Lattice parameter b of Hf3CN2 (P2_1/m) as a function of share of Hf replaced by Zr

Calculations with PBEsol in VASP are used to find the share of Hf replaced by Zr at which the lattice parameter b of Hf3CN2 (P2_1/m) comes to 3.2367 Å, allowing a deviation of 0.0030 Å. The available settings are restricted to 0, 33.3, 50, 83.3 and 100 %, and no intermediate values can be computed.

A first calculation at 50 % yields 3.2282 Å.

Being too low, this value calls for a second run, since the direction of change cannot be inferred from one result. At 100 % the value is 3.2508 Å.

Drawing a straight line through the two most recent results, one expects the target at roughly 69 %. At 83.3 %, the nearest setting to this, the value is 3.2424 Å.

The target of 3.2367 Å lies between the results for the neighbouring settings 50 % and 83.3 %, but neither result is within the tolerance. The closer of the two is 83.3 %, with 3.2424 Å. A straight line between the two results reaches the target at about 70 %.

All runs discussed in this entry are summarised in the table below, in chronological order.

| share replaced (%) | b (Å) |
|---|---|
| 50 | 3.2282 |
| 100 | 3.2508 |
| 83.3 | 3.2424 |